### Search among crystals that contain lead for a given formation energy

Using PBEsol in the unnamed plane-wave code, the formation energy is calculated for candidates from 13 crystals that contain lead in turn until one lies within 0.09 eV/atom of −2.80 eV/atom.

Known values of mean atomic mass for all candidates are listed here.

```
candidate   structure  mean atomic mass (u)
In2Pb3O6       I4/mmm                 86.11
TiSnPb2O6         R3m                 67.70
HgSnPb2Te4     P4/mmm                155.51
BaSn2PbO6      P4/mmm                 67.79
MoPb2          P6_222                170.12
HgPb2Te2Se     I4/mmm                158.19
Nb2SnPb3O9     P4/mmm                 71.34
La4SnPb3O4       I4mm                113.33
Cd4PbS5          C2/m                 81.71
BaTi2PbO6      P4/mmm                 53.63
BaSrHfPbO6       Pmm2                 70.66
HfNbPb2O6      P4/mmm                 78.18
PbSbS2Br         C2/m                 94.60
```

To steer the search, the trend from earlier results for crystals that contain lead is used. Where the mean atomic mass is higher, the formation energy is mostly higher as well.

1. The first candidate is PbSbS2Br, with a formation energy of −0.55 eV/atom.
2. Since the value is above the target, a crystal with a lower mean atomic mass is chosen next. This is TiSnPb2O6 (67.70 u), which gives −1.91 eV/atom.
3. The value exceeds the target, so the search moves to a lower mean atomic mass. BaTi2PbO6, at 53.63 u, gives −2.79 eV/atom.

This crystal meets the target, which ends the search.